Search over share of In replaced by Pd for a target mean nearest-neighbour distance of In2Au (antifluorite)

For In2Au (antifluorite), the question was at which share of In replaced by Pd its mean nearest-neighbour distance would equal 2.7608 Å, within 0.0100 Å. It was answered with SevenNet-0 calculations run in SevenNet. No runs were possible at settings other than 0, 12.5, 50, 87.5 and 100 %.

The search began at 87.5 %, which gave 2.6855 Å. The value fell short of the target, and one run alone gave no direction. A run at 12.5 % followed and gave 2.8438 Å. From the last two runs, a linear estimate placed the target near 52 %. The closest setting that could be used was 50 %, where the value was 2.7583 Å. This met the target within the tolerance. In all, three runs were made.